At which biaxial strain in the (11-20) plane does the minimum direct gap of AlPO4 (P3_121) reach 6.071 eV, to within 0.004 eV? Calculations with PBE+D3 in GPAW answer the question. Before these calculations, the crystal structures were relaxed with r2SCAN. The available runs cover -2.4, -1.6, -0.8 and 0 % and nothing in between.

At 0 %, the first calculation yields 6.013 eV. With the first run at an extreme setting already falling short, the search can move in one direction only. It continues with -1.6 % and obtains 6.073 eV. With the target reached within the tolerance, no further runs are needed. In total the search took two runs.